Finding the biaxial strain in the (010) plane that gives Ni3IrRu4 (Fmm2) a wanted density of states near the Fermi level

The aim is to find the biaxial strain in the (010) plane at which Ni3IrRu4 (Fmm2) has a density of states near the Fermi level of 1.335 states/eV per atom, to within 0.004 states/eV per atom. Runs are made with PBEsol in VASP. The calculations are limited to -3, -2, -1 and 0 %, and no other settings are possible.

Run 1 is at 0 %. It gives 1.262 states/eV per atom.

Next run: -2 %, which gives 1.335 states/eV per atom. It was chosen because the first run used a setting at one end of the range and gave too low a value, so all remaining candidates lie on one side.

Since this lies within the tolerance, the setting is accepted and the search ends.